To find the isotropic strain at which ZnS (zinc blende) has a width of the top valence band of 3.08 eV (within 0.02 eV), I ran a series of r2SCAN calculations in the unnamed plane-wave code. No settings other than -3, -2, -1.5 and 0 % can be used for the runs.

At 0 %, the calculation gives 2.82 eV. Since the starting point was an extreme setting and the result was too low, the search can only move in one direction. The next candidate is -2 %, and it yields 3.07 eV. With the result inside the tolerance, the search stops at this point.